We searched for the strain along [111] under uniaxial stress that brought the maximum zone-centre phonon frequency without LO shift of SiO2 (Fd-3m) to 1202.3 cm⁻¹, within 2.0 cm⁻¹, using PBEsol calculations performed with Quantum ESPRESSO 7.5. The grid of settings comprised -2.4, -1.2, 0, +1.2 and +2.4 % only.

A first calculation was made at 0 % and gave 1189.8 cm⁻¹.
As the first result lay below the target and its dependence on the setting was not yet known, the next run was made at -1.2 %. This gave 1202.0 cm⁻¹.
The result met the target of 1202.3 cm⁻¹ within the tolerance, so no further runs were made.